Finding a crystal with a chosen transverse speed of sound among crystals of space group I-4

Among 10 crystals of space group I-4, the aim is to find one whose transverse speed of sound is 3.734 km/s, within 0.080 km/s. Each candidate is calculated in turn with PET-OMat-S using UPET.

The mean atomic mass of each candidate is already known and is listed below:

| candidate | mean atomic mass (u) |
|---|---|
| VCu4O4 | 41.01 |
| AlInCu2Te4 | 97.41 |
| Mg4HgTe5 | 93.58 |
| MnCuAgSiTe4 | 95.60 |
| ZnAg2SiSe4 | 78.14 |
| Ge5SnN8 | 42.42 |
| Si9Pb | 46.00 |
| BeCu2GeTe4 | 89.89 |
| GaInCdSiAs4 | 78.09 |
| AlInAg2Te4 | 108.49 |

Earlier results for crystals of space group I-4 show that those with a higher mean atomic mass mostly have a lower transverse speed of sound. This guides the choice of the next candidate.

The calculation for AlInCu2Te4, the first candidate, gives 1.917 km/s. The result is below the target. The next candidate, Ge5SnN8, has a lower mean atomic mass of 42.42 u and gives 3.767 km/s. With this result the target is met, and the search among the crystals is complete.